We want the strain along [010] under uniaxial stress at which MoP2 (C2/m) has a transverse strain of 0.18 %. A deviation of up to 0.03 % is acceptable. The calculations use PBEsol in VASP 6.6.1. Runs are available only at -2, -1, +1 and +2 %.

The starting point is +2 %. There the value is -0.33 %.

So far the value is too low. We know that a crystal that is stretched in one direction usually shrinks across it. The search therefore moves to -1 %. The result is 0.18 %. This falls within the tolerance. No further runs are needed.